Among 11 crystals of space group Cm, the one with an effective electron mass of 0.244 mₑ, within 0.020 mₑ, is sought. The effective electron mass is calculated for one candidate at a time with AM05 in SIESTA 5.4.2.

The following table lists the band gap of the candidates as determined in earlier calculations.

| candidate | band gap (eV) |
|---|---|
| CdHgS2 | 0.5 |
| Sr4IBr7 | 4.3 |
| CuAg2TeS3Cl | 1.0 |
| MgCd4HgSeS5 | 1.2 |
| Ca4IBr7 | 4.0 |
| MgCd4HgS6 | 1.3 |
| Sc2AlInN4 | 1.2 |
| Mg4IBr7 | 2.8 |
| AlGa2N3 | 2.6 |
| In5AsP4 | 0.4 |
| AlGa2InO6 | 2.1 |

Earlier results for crystals of space group Cm show that those with a larger band gap mostly have a larger effective electron mass. This was used to guide the choice of candidates.

1. The first candidate is MgCd4HgS6, for which an effective electron mass of 0.137 mₑ is obtained.
2. As the value falls short of the target, a candidate with a larger band gap is chosen, namely AlGa2InO6 (2.1 eV), which yields 0.245 mₑ.

A value of 0.245 mₑ is obtained for AlGa2InO6, which meets the target after two runs.